Target: a density of 7.426 g/cm³, within 0.200 g/cm³, among 12 crystals that contain lithium. Candidates were calculated one by one with LDA in GPAW 26.7.0.

Each candidate's mean atomic mass, already known, is given below.

```
candidate      structure  mean atomic mass (u)
Li2AgSn            F-43m                  60.1
Li2Bi2Se3S          Imm2                  87.6
Li4Zn4PN3          P-43m                  30.2
LiPd2Sn          Heusler                  84.6
Li2CuBi          Heusler                  71.6
LiCo2Ge          Heusler                  49.4
LiTlGe      half-Heusler                  94.6
Li2SbPO6             R-3                  26.3
LiScO2          P4_12_12                  21.0
LiNi2Sn          Heusler                  60.8
Li2AlPd            F-43m                  36.8
Li3ZnPt3Sn          Pmm2                  98.8
```

Going by earlier results for crystals that contain lithium, candidates with a higher mean atomic mass should mostly have a higher density, so the choice is made on that basis.

The search starts with Li2AgSn, giving 6.115 g/cm³.

Since the value falls short, we chose Li2CuBi, with a higher mean atomic mass of 71.6 u, and obtained 7.537 g/cm³.

This meets the target of 7.426 g/cm³, so it is the crystal in question.